At which pressure does the density of AlGaBN3 (P3m1) reach 4.415 g/cm³, within 0.006 g/cm³? PBE calculations in VASP answer this. Calculations are available only at the following settings: 0, 1.5, 3, 4.5 and 6 GPa.

At 0 GPa, the first run yields 4.365 g/cm³.
It is known that pressure raises the density. As the value is too low, the search moves to 1.5 GPa and obtains 4.396 g/cm³.
By a linear estimate, the target lies at about 2.4 GPa. The next run uses the nearest available setting, 3 GPa, and gives 4.426 g/cm³.
The search ends without a setting that meets the target. The settings 1.5 GPa and 3 GPa are adjacent, and their results enclose 4.415 g/cm³, yet both lie outside the tolerance. Of the two, 3 GPa comes closest with 4.426 g/cm³. Interpolating linearly gives about 2.4 GPa.